The aim was to identify, among 12 crystals that contain selenium, a crystal whose shear modulus is 19.19 GPa to within 0.50 GPa, with each candidate calculated in turn by Stillinger-Weber in LAMMPS 22 Jul 2025.

Table entries below give the volume per atom of each candidate as known from earlier calculations.

```
candidate            volume per atom (Å³)
Zn3CdHg2Se6 (Cm)                    25.24
ZnCd2HgSe4 (Cm)                     26.49
ZnCd8Hg3Se10S2 (P1)                 26.87
Zn3CdHg2Se3S3 (Cm)                  23.71
Hg7SeS6 (Imm2)                      25.54
Hg4TeSeS2 (P-4m2)                   27.79
Zn8Te4Se3S (I-4m2)                  25.27
Zn2CdHg3Se6 (P3m1)                  26.10
ZnCd7Te4Se2S2 (Pm)                  29.24
ZnCd5Se4S2 (R3)                     25.83
Cd4Hg4Te3Se4S (R3m)                 29.72
Hg4TeSeS2 (Cm)                      27.76
```

Earlier results for crystals that contain selenium show that those with a larger volume per atom mostly have a lower shear modulus. This guides the choice among the candidates. Calculated first, Zn3CdHg2Se6 has a shear modulus of 25.90 GPa. As the result is too high, Hg4TeSeS2 (Cm) was taken next because of its larger volume per atom, 27.76 Å³, and it gives 19.04 GPa. With this result, the search has found the crystal it was looking for, after two runs.